This search looks for the biaxial strain in the (001) plane that gives TbAl4 (Imma) a volume per atom of 17.916 Å³, within 0.040 Å³. All runs use PBEsol in the unnamed plane-wave code. The choice is limited to -3, -2, -1 and 0 %. Runs at other settings are not possible.

The search starts at 0 %, which gives 18.424 Å³. Stretching a crystal usually gives it more volume. The value so far is too high. So -1 % is tried next. It gives 18.153 Å³.

Drawing a straight line through the two latest runs points to about -1.9 %. So the next run is at -2 %, which gives 17.899 Å³. The value is within the tolerance. The target was 17.916 Å³. Runs made: three runs.

The table below gives every run described above, in order.

```
strain (%)  volume per atom (Å³)
0                         18.424
-1                        18.153
-2                        17.899
```